At which biaxial strain in the (0001) plane does the maximum zone-centre phonon frequency without LO shift of PdTe2 (CdI2 type) come to 192.48 cm⁻¹, within 0.70 cm⁻¹? We answer this with PBEsol calculations in Quantum ESPRESSO. Runs are available at -2.4, -1.2, 0, +1.2 and +2.4 % and at no other setting.

The search begins at 0 %, which gives 187.41 cm⁻¹. This is too low, and one run does not show which way to go, so we try +1.2 % next. It gives 183.06 cm⁻¹. From the last two runs, a linear estimate puts the target at about -1.4 %. The run at -1.2 %, the nearest available setting, returns 190.63 cm⁻¹. The step helps but not enough. A run further on, at -2.4 %, returns 192.36 cm⁻¹. This is within the tolerance, so the search ends.

All runs described so far appear below, listed in the order of execution.

| strain (%) | max. phonon at Γ, no LO shift (cm⁻¹) |
|---|---|
| 0 | 187.41 |
| 1.2 | 183.06 |
| -1.2 | 190.63 |
| -2.4 | 192.36 |